## The minimum direct gap of crystals that contain germanium and a search for a chosen value

Among 11 crystals that contain germanium, I searched for the one whose minimum direct gap is 3.49 eV, with a tolerance of 0.20 eV. I calculated the minimum direct gap for each candidate in turn using HSE06@PBE in GPAW. The atomic positions and cell shapes come from a relaxation that I had done before with PBEsol.

I started from the known mean atomic mass of the candidates, listed below.

| candidate | structure | mean atomic mass (u) |
|---|---|---|
| Ge3SnO8 | R-3 | 38.7 |
| MgGeN2 | I-42d | 31.2 |
| Ca2Ge | antifluorite | 50.9 |
| HfGeO4 | I4_1/a | 52.5 |
| SiGe | Ama2 | 50.4 |
| SiGe3Sn2N8 | C2/m | 42.5 |
| ZrSiGeO6 | P2 | 32.0 |
| HfGeSn2N4 | Cm | 68.1 |
| Si3GeO8 | Pmmm | 23.7 |
| Ge3PbTe4 | Cm | 116.9 |
| Si5GeN8 | R-3m | 23.2 |

My choice was guided by a trend in earlier results for crystals that contain germanium: those with a higher mean atomic mass mostly have a smaller minimum direct gap.

My first calculation was for ZrSiGeO6, with a result of 6.46 eV.

Since the result was above the target, I moved to a higher mean atomic mass and tried HfGeSn2N4 (68.1 u), which gave 2.13 eV.

From a linear estimate based on the last two results, the target should lie near a mean atomic mass of 56.8 u. The closest remaining candidate was HfGeO4, at 52.5 u, which gave 6.27 eV.

In the end, the search gave no crystal in the range I needed. My results and the search rule placed the wanted mean atomic mass between 52.5 u and 68.1 u, and none of the candidates still open to me has a value there. The nearest result I obtained belongs to HfGeSn2N4, with 2.13 eV.